**Candidates among sheets that contain tungsten for a chosen electron affinity**

The aim is to find which of 8 sheets that contain tungsten has an electron affinity of 4.15 eV, to within 0.02 eV. The electron affinity is calculated for one candidate at a time with rev-vdW-DF2 in CP2K 2026.2. The mean nearest-neighbour distance of each candidate, known from earlier calculations, is listed below.

\begin{tabular}{lrr}
\hline
candidate & form & mean nearest-neighbour distance (Å) \\
\hline
WMoTe4 & 3 layers & 2.755 \\
WMoSe4 & single layer & 2.550 \\
WTe2 & turned 180°, Te over Te & 2.757 \\
WMoTe3S & single layer & 2.593 \\
WSeS & 3 layers & 2.460 \\
WO2 & single layer & 2.041 \\
W2Te3S & single layer & 2.580 \\
WTeSe & single layer & 2.628 \\
\hline
\end{tabular}

Among sheets that contain tungsten, a larger mean nearest-neighbour distance has mostly gone with a smaller electron affinity in earlier results. The search uses this to pick the next candidate.

1. First, WMoTe3S is calculated: 3.90 eV.
2. The value is below the target. The next candidate has a smaller mean nearest-neighbour distance: WSeS, at 2.460 Å, which gives 3.99 eV.
3. The result falls short of the target, so a crystal with a smaller mean nearest-neighbour distance is needed. WO2, with 2.041 Å, gives 5.47 eV.

The search ended without a match. Going by the results so far and the rule that guided the search, the wanted crystal should have a mean nearest-neighbour distance between 2.041 Å and 2.460 Å, but none of the untried candidates falls within that range. The closest result was that of WSeS, at 3.99 eV.